The aim is to find which of 14 crystals that contain indium has an effective electron mass of 0.382 mₑ, within 0.010 mₑ. The effective electron mass is calculated for one candidate at a time with LAK in VASP 6.6.1. Before these calculations, the structures were relaxed with a different method, r2SCAN. Earlier calculations provide the band gap of each candidate, as listed below.

```
candidate       structure  band gap (eV)
Al5InSb4As2          P3m1          0.965
Mg3ScAl3In2O12         Cm          4.018
Al2GaIn5N8             Cm          1.245
AlGa3InP5             R3m          1.920
Al2InBN4               Cm          2.847
Al3InSb2P2            R3m          1.173
ScAlIn2N4             I-4          2.350
GaInSb2            Pmn2_1          0.323
AlGaIn3P5             R3m          1.637
Sr2TaInO6            I4/m          5.103
Al2In2SbAs2P           Pm          0.877
AlInCdTe4             I-4          1.966
Ba3In2Se3O3          Imm2          0.953
K2InAuCl6           Fm-3m          0.333
```

For crystals that contain indium, earlier results show that a larger band gap mostly goes with a larger effective electron mass, and the choice of candidates followed this trend.

Starting with Al2GaIn5N8, the calculated effective electron mass is 0.153 mₑ.

The result is below the target, so we choose a crystal with a larger band gap, namely Al2InBN4 (2.847 eV). It gives 0.303 mₑ.

A straight line through the last two results suggests a band gap near 3.691 eV. Of those remaining, Mg3ScAl3In2O12 (4.018 eV) is closest, and it gives 0.382 mₑ.

This crystal meets the target within the tolerance, which ended the search after three runs.